The search covers 12 crystals that contain sulfur. Band gap is calculated successively with PBE in Elk 10.4.9 until a value within 0.03 eV of 0.81 eV is found. All structures had been relaxed beforehand using rev-vdW-DF2.

The candidates and their known mean atomic mass:

```
candidate   structure  mean atomic mass (u)
Mo2SeS3          P3m1                  61.2
WMoTe2SeS        P3m1                 107.7
WSn2Se3S3        P3m1                  83.8
MoS2         P6_3/mmc                  53.4
WMoS4           P-6m2                  68.0
MoSn2Se3S3       P3m1                  74.1
GeBi3SbS7        P3m1                  87.1
PtS2        CdI2 type                  86.4
PtSO             P3m1                  81.0
WMoSeS3          P3m1                  75.8
WMoTeSeS2        P3m1                  91.7
MoSeS          P6_3mc                  69.0
```

Among crystals that contain sulfur, a higher mean atomic mass has mostly gone with a smaller band gap in earlier results, and the search uses this.

The search starts with PtSO, which gives 0.61 eV. Since the value is below the target, MoSn2Se3S3 is chosen for its lower mean atomic mass (74.1 u). Result: 0.00 eV. With MoSn2Se3S3, the search moved away from the target, showing that mean atomic mass is not all that counts. Since the value is below the target, MoS2 is chosen for its lower mean atomic mass (53.4 u). Result: 0.87 eV. Fitting a straight line to the last two points gives a mean atomic mass of about 54.8 u. Mo2SeS3, at 61.2 u, is the nearest match left. It yields 0.80 eV. The result matches 0.81 eV, so this crystal is the one sought. The search ends after four runs.